### Target volume per atom for MgHfIn2O6 (P-3m1): search over the strain along [11-20] under uniaxial stress

This page records a search for the strain along [11-20] under uniaxial stress that gives MgHfIn2O6 (P-3m1) a volume per atom of 12.768 Å³, within 0.004 Å³. All runs were made with PET-MAD-S 1.6 in UPET 0.3.1. Only the settings 0, +0.75, +1.5 and +2.25 % can be used for the runs.

At 0 %, a value of 12.680 Å³ is found in the first run. Because stretching a crystal usually gives it more volume, a value that is too low indicates on which side the next setting should lie. The setting +1.5 % was taken and yielded 12.739 Å³.

The linear estimate from the last two runs is about +2.24 %. At +2.25 %, the closest setting available, 12.770 Å³ is obtained. This result is accepted, as it falls within the tolerance of the target. The search required three runs.